# Hf2Ti3O10 (R-3m): finding the pressure that gives a chosen volume per atom

For Hf2Ti3O10 (R-3m) I wanted the pressure at which the volume per atom reaches 9.51 Å³, within 0.03 Å³. I searched for it with SevenNet-l3i5+D3(BJ) calculations in SevenNet. The available settings are 0, 5, 10 and 15 GPa. No runs are possible between or beyond these values.

My first run was at 15 GPa. It gave 9.36 Å³.

The current value is too low. Pressure lowers the volume per atom, so I chose 10 GPa as the next setting. It gave 9.51 Å³. Since this lies within the tolerance, no further runs were needed. The search took two runs in total.